The pressure is adjusted until the mean nearest-neighbour distance of Sc4AlN5 (I4/mmm) lies within 0.0010 Å of 2.1165 Å. Each run uses CHGNet 0.3.0 as implemented in the chgnet package. The calculations are available only at the following settings: 0, 2.5, 5, 7.5 and 10 GPa.

The initial setting is 0 GPa. It gives 2.1249 Å. The last result was too high. The correction follows from the fact that pressure usually brings the atoms closer together. The next run was made at 5 GPa. This gave 2.1131 Å. A straight line through the last two runs reaches the target at about 3.6 GPa. The nearest available setting is 2.5 GPa, which gives 2.1185 Å. The target of 2.1165 Å lies between the results for 2.5 GPa and 5 GPa. These two settings are neighbours among those available. Neither result lies within the tolerance. The closer of the two is 2.5 GPa, with 2.1185 Å. A straight line between the two results reaches the target at about 3.4 GPa.

The complete set of runs is given below in the order of execution.

```
pressure (GPa)  mean nearest-neighbour distance (Å)
0                                            2.1249
5                                            2.1131
2.5                                          2.1185
```